We search among 11 crystals of space group P31m for one with a volume per atom of 27.3 Å³ within 0.6 Å³, computing one candidate at a time with SevenNet-l3i5 in SevenNet 0.13.0. Each candidate comes with a known mean atomic mass, as listed here:

| candidate | mean atomic mass (u) |
|---|---|
| B6Sb3AsP2 | 47.3 |
| Zn3Si2GeP6 | 42.6 |
| In6AsN5 | 69.5 |
| MgCd5O6 | 56.9 |
| PtPb2 | 203.2 |
| Si6GeSn5 | 69.6 |
| MgZn5O6 | 37.3 |
| AlB5N6 | 13.8 |
| B6Sb3As2P | 50.9 |
| Mg5ZnO6 | 23.6 |
| Cd6Te5Se | 116.0 |

Earlier results for crystals of space group P31m show that those with a higher mean atomic mass mostly have a larger volume per atom. This guides the choice of the next candidate.

Candidate one is Zn3Si2GeP6, which yields 20.0 Å³. Since the result is too low, we go to a higher mean atomic mass: Si6GeSn5, at 69.6 u, gives 27.3 Å³. We accept Si6GeSn5, which gives 27.3 Å³ and thus meets the target after two runs.